The task is to identify which of 8 crystals of space group F-43m has a band gap of 2.93 eV, within 0.20 eV. The band gap is calculated with PBEsol+U in the unnamed code, one candidate at a time.

The volume per atom of each candidate is known from earlier calculations and is listed below.

```
candidate   volume per atom (Å³)
BaSrZrTiO6                13.232
GdAgHgPt                  20.004
HfSiO4                    23.027
GdMgHgPt                  20.483
SnSiO4                    22.367
GdZnHgPt                  19.435
ZrSiO4                    23.342
TiSiO4                    20.695
```

The choice of candidates is guided by earlier results for crystals of space group F-43m, in which a larger volume per atom mostly accompanies a larger band gap. The search begins with GdMgHgPt, which gives 0.00 eV. Since the result is too low, the search moves to a larger volume per atom. The candidate ZrSiO4, whose volume per atom is 23.342 Å³, gives 5.03 eV. According to a linear estimate based on the last two results, the target corresponds to a volume per atom of about 22.148 Å³. SnSiO4, at 22.367 Å³, is the closest candidate remaining and gives 2.97 eV. This crystal therefore meets the target of 2.93 eV, and the search concludes after three runs.